A worked search: the c-axis lattice thermal conductivity at 300 K of crystals that contain phosphorus

Which of 11 crystals that contain phosphorus had a c-axis lattice thermal conductivity at 300 K of 121.42 W/(m K), within 3.00 W/(m K)? To find out, we calculated the c-axis lattice thermal conductivity at 300 K of one candidate at a time, using PET-OMat-S+D3(BJ) in UPET 0.3.1.

Before starting, we collected the known mean atomic mass of each candidate in a table.

| candidate | structure | mean atomic mass (u) |
|---|---|---|
| BaCd2P2 | P-3m1 | 84.8 |
| AlBP2 | P-4m2 | 24.9 |
| NaBeP | P6_3/mmc | 21.0 |
| Al2SbP | P-4m2 | 51.7 |
| RbCdP | P4/nmm | 76.3 |
| Sr2PI | R-3m | 83.3 |
| Al2GaP2N | I-4m2 | 33.3 |
| BaMg2P2 | P-3m1 | 49.6 |
| AlBPN | P3m1 | 20.7 |
| GaInP2 | P3m1 | 61.6 |
| Al3InP4 | I-42m | 40.0 |

Our choice was guided by earlier results for crystals that contain phosphorus. In those, a higher mean atomic mass had mostly come with a lower c-axis lattice thermal conductivity at 300 K.

We started with BaMg2P2. Its c-axis lattice thermal conductivity at 300 K was 5.51 W/(m K).

Too low. We moved to a crystal with a lower mean atomic mass and chose AlBPN, at 20.7 u. Its result was 120.63 W/(m K).

The value lay within the tolerance, so this crystal was the one, and the search was complete after two runs.